For Si4GeC5 (R3m), the pressure giving a lattice parameter a of 2.894 Å within 0.001 Å is sought through LDA calculations in CP2K. The accessible settings are limited to 0, 0.5, 1 and 1.5 GPa.

We start at 0 GPa and obtain 2.897 Å.

Physical reasoning sets the next step: pressure usually shortens the lattice parameters. As the value is too high, the search continues at 0.5 GPa and obtains 2.894 Å.

Agreement with the target of 2.894 Å is within the tolerance, which concludes the search after two runs.